### Finding the biaxial strain in the (001) plane at which HgI (I4/mmm) reaches a target band gap

The aim of this search is to find the biaxial strain in the (001) plane at which the band gap of HgI (I4/mmm) reaches 2.179 eV, within 0.020 eV. Each setting is checked by a calculation with MGGAC in VASP. The geometries entering the workflow had already been relaxed using HSE06+D3, not the method of the property calculations. Runs are possible only at the following settings: -3, -2, -1 and 0 %.

The initial run is made at 0 % and returns 2.502 eV.
With the starting setting at the edge of what is available and its result above the target, the search can only proceed in one direction. It moves to -1 %, where the calculation returns 2.408 eV.
A linear estimate based on the last two runs gives about -3.4 %, and the run at the nearest available setting, -3 %, results in 2.191 eV.
The result is within the tolerance, so the workflow accepts it and stops the search.